# Finding a target density among crystals that contain aluminium

We search 12 crystals that contain aluminium for a density of 4.830 g/cm³, within 0.100 g/cm³. The calculations use PET-OMAD-S in UPET. One candidate is done at a time.

Known beforehand: the mean atomic mass of every candidate.

```
candidate            mean atomic mass (u)
AlSiGeO6 (P2)                          25
AlGaInAs3 (P1)                         73
BaSr2Al3Ge3H3 (R3)                     51
LuZnAlC2 (P-4m2)                       58
Al2In4Sb3As3 (Pmm2)                    92
Al2InBiP2 (Cm)                         73
AlGaPN (Pmc2_1)                        35
AlGa3As3P (Amm2)                       61
Al4SbPS3 (P-6m2)                       40
AlCuS2 (I-42d)                         39
AlGa2In3N6 (P31m)                      50
Al2CS (R-3m)                           25
```

Among crystals that contain aluminium, earlier results link the two properties. When the mean atomic mass is higher, the density is mostly higher. The choice follows this.

Start with Al4SbPS3. Result: 3.230 g/cm³. Since the result is too low, the next candidate has a higher mean atomic mass. This is AlGa3As3P, with 61 u. Its result: 4.619 g/cm³. The result is below the target. So the next pick is AlGaInAs3, with a higher mean atomic mass of 73 u. It gives 4.929 g/cm³. This crystal matches the target 4.830 g/cm³. The search stops after three runs.